The thickness of a film with (10-10) faces at which the mean nearest-neighbour distance of NbMo2 (P-3m1) reaches 2.559 Å, within 0.010 Å, is sought by calculations with PBEsol in VASP 6.6.1. The available settings are limited to 3.9, 7.7, 11.6 and 15.5 Å.

The first run, at 15.5 Å, gives 2.644 Å.

7.7 Å was chosen next and gave 2.563 Å. It was selected because the first run, made at an extreme setting, gave a value that was too high, which leaves only the settings on one side. This lies within the tolerance of the target, and the search is stopped here.